**Searching lithium-doped crystals for a set change in volume per atom**

Of 9 lithium-doped crystals, we looked for one with a change in volume per atom of 1.86 % to within 0.10 %, calculating the change in volume per atom with PET-OMat-S+D3(BJ) in UPET for one candidate at a time.

The distance to the site's neighbours of each candidate was known from earlier calculations:

```
candidate      crystal structure                                                                defect  mean distance to neighbours (Å)
SiSn6O8                    F-43m                                            Li-doped, cell of 30 atoms                           1.8569
ZnGeN2                      R-3m                                            Li-doped, cell of 28 atoms                           2.2384
SiC                  zinc blende                                            Li-doped, cell of 54 atoms                           2.0553
C                        diamond                                            Li-doped, cell of 54 atoms                           1.8318
S                         P3_221                                            Li-doped, cell of 27 atoms                           2.4631
Na2AlInSi4O12                 C2                                            Li-doped, cell of 40 atoms                           2.3312
ZnSiN2                       R3m  Li-doped, +0.8% biaxial strain in the (0001) plane, cell of 28 atoms                           1.9532
BeO                     P4_2/mnm                                            Li-doped, cell of 32 atoms                           1.8290
MgZnO2                    P4/mmm   Li-doped, −1.5% biaxial strain in the (001) plane, cell of 32 atoms                           2.1213
```

Among lithium-doped crystals, earlier results had shown that the change in volume per atom was mostly smaller where the distance to the site's neighbours was larger. We used this to pick candidates. The change in volume per atom of Li-doped S, the first candidate, was −2.81 %. The result was below the target, so Li-doped BeO came next, at a smaller distance to the site's neighbours of 1.8290 Å. It gave 2.11 %. Following a straight line through the last two points to a distance to the site's neighbours of about 1.8612 Å, we chose Li-doped SiSn6O8 (1.8569 Å). The result was −1.65 %. Too low: the next choice was Li-doped C, whose distance to the site's neighbours was smaller at 1.8318 Å. The result was 1.41 %. The search closed after four runs without a result. Judged by the values obtained and the rule guiding the search, the distance to the site's neighbours sought lay between 1.8290 Å and 1.8318 Å. None of the candidates not yet computed fell within those limits. The closest value was 2.11 %, for Li-doped BeO.